# Biaxial strain in the (010) plane required for a target density in LaGaO3 (Imma)

This search looks for the biaxial strain in the (010) plane that gives LaGaO3 (Imma) a density of 7.39 g/cm³, with a tolerance of 0.01 g/cm³. All runs use PBEsol in Quantum ESPRESSO 7.5. Runs are available only at -2.4, -1.6, -0.8 and 0 %.

The first run, at −2.4 %, gives 7.45 g/cm³. It is known that stretching a crystal usually lowers its density. The value so far being too high, −0.8 % was chosen next and gave 7.33 g/cm³. A straight line through the last two runs reaches the target at about −1.60 %. The nearest available setting, −1.6 %, gives 7.39 g/cm³. The value is close enough to the target, so no further run is needed. The search took three runs.